We searched for the strain along [010] under uniaxial stress that brought the effective hole mass of ZrHfTi2O8 (Pm) to 3.6 mₑ, to within 0.2 mₑ, using PBEsol calculations in SIESTA 5.4.2. Only a fixed set of settings was available for the simulations: -0.75, 0, +0.75 and +1.5 %.

The initial run was made at -0.75 % and gave 6.6 mₑ.

An extreme setting opened the search and produced a value above the target. The next step therefore went the only way left, to +0.75 %, where the result was 2.9 mₑ.

With the target somewhere between -0.75 % and +0.75 %, a run at 0 % followed. The result was 4.1 mₑ.

The target of 3.6 mₑ lay between the results for 0 % and +0.75 %, two neighbouring settings, but neither came within the tolerance. The closer of the two was 0 %, at 4.1 mₑ. A straight line between the two results reached the target at about +0.31 %.